At what thickness of a film with (11-20) faces is the ionisation energy of ZnSiN2 (P3m1) equal to 5.615 eV, within 0.020 eV? PBEsol+D3(BJ) calculations in VASP 6.6.1 give the answer. The crystal structures were relaxed beforehand with PBEsol. The available settings are 4.6, 6.1, 7.6 and 9.1 Å, and no others can be run.

A run at 6.1 Å yields 5.426 eV. The value is below the target. With one run the direction is unknown, so a second run follows at 4.6 Å. It gives 5.612 eV. This meets the target of 5.615 eV within the tolerance, and the search ends after two runs.